For FeCo6Pt7 (C2/m), the biaxial strain in the (001) plane required to bring the density to 15.36 g/cm³, within 0.03 g/cm³, was established by a series of PET-OMat-S calculations with UPET. The search is limited to the values 0, +1, +2 and +3 %, at which calculations can be performed.

At +3 %, a value of 15.04 g/cm³ was obtained. The value obtained so far was too low. Since stretching a crystal usually lowers its density, the search moved to +2 %, which gave 15.20 g/cm³. Linear estimation from the last two runs gives approximately +1.0 %. The calculation was therefore performed at +1 %, the nearest setting available, and gave 15.37 g/cm³. With this value, the target is reproduced within the tolerance, and the search was terminated.